### Screening crystals of four elements for a set minimum direct gap

Which of 15 crystals of four elements has a minimum direct gap of 4.328 eV, within 0.200 eV? We calculate the minimum direct gap with r2SCAN+rVV10 in VASP 6.6.1, one candidate at a time.

Earlier calculations provide the volume per atom of every candidate, as listed here.

```
candidate,structure,volume per atom (Å³)
BeCdSeS,P3m1,20.813
Ba2TaBiO6,Pmm2,17.305
ScGeSbS4,R3m,22.454
Sr2ZrTiO6,Pmm2,13.183
GeSnTeSe,Pmc2_1,27.877
LaLuAl2O6,P4/mmm,10.240
SrZr2PbO6,P4/mmm,14.249
Pb4Bi4Te5Se5,Pm,31.768
InGeBi3Se7,P3m1,27.149
Ge4TeSe2S,Pm,24.297
H4CN2O,P-42_1m,8.528
SnPb4TeS4,R3m,27.118
GaBAsN,Amm2,16.345
CdHgC2S6,R-3,20.166
TiSn2Se4S2,P-3m1,24.078
```

For crystals of four elements, earlier results point to an opposite trend: a larger volume per atom mostly means a smaller minimum direct gap. That trend guides our choice.

First up is H4CN2O. Its minimum direct gap is 5.531 eV.

The value lies above the target, so we turn to SrZr2PbO6, whose volume per atom of 14.249 Å³ is larger. It comes out at 3.587 eV.

A straight line through the last two results puts the target at a volume per atom of about 12.068 Å³. Of the candidates left, Sr2ZrTiO6 comes nearest (13.183 Å³), and it gives 3.207 eV.

Here the rule of thumb did not hold, since Sr2ZrTiO6 moved the result away from the target. The volume per atom is only part of the picture, and the search continues. We are too low, which points to a crystal with a smaller volume per atom. With 10.240 Å³, LaLuAl2O6 fits, and it gives 4.201 eV.

That makes this crystal the one we wanted, and the search is done.